## Finding the strain along [100] under uniaxial stress that gives ZrTiCN (P4/mmm) a chosen density

At what strain along [100] under uniaxial stress does the density of ZrTiCN (P4/mmm) reach 6.194 g/cm³, within 0.010 g/cm³? We answer this with calculations using PBEsol in Quantum ESPRESSO 7.5. Only the following settings are available for runs: -1.5, 0, +1.5 and +3 %.

A first calculation at 0 % yields 6.175 g/cm³. The value so far is too low. Since stretching a crystal usually lowers its density, the next setting should be −1.5 %. The run at −1.5 % gives 6.229 g/cm³. No setting meets the target of 6.194 g/cm³. Its value lies between the results for the neighbouring settings −1.5 % and 0 %, but both miss the tolerance. The nearer one is 0 %, which gives 6.175 g/cm³. Interpolating linearly between them, the target would be reached at about −0.5 %.